To pin down the pressure at which Ni2Ir2SiGe3 (Pm) had a mean nearest-neighbour distance of 2.3581 Å, within 0.0020 Å, a series of PBEsol runs was made in GPAW 26.7.0. Only a fixed set of settings was available for the simulations: 0, 4, 8, 12 and 16 GPa.

The search began at 0 GPa, which gave 2.3697 Å. The value so far was too high. Since pressure usually brings the atoms closer together, the next run used 8 GPa, which gave 2.3475 Å.

The last two runs, joined by a straight line, pointed to roughly 4.2 GPa. At 4 GPa, the closest setting on offer, the result was 2.3576 Å. The run at 4 GPa gave 2.3576 Å, close enough to 2.3581 Å, and the search ended after three runs.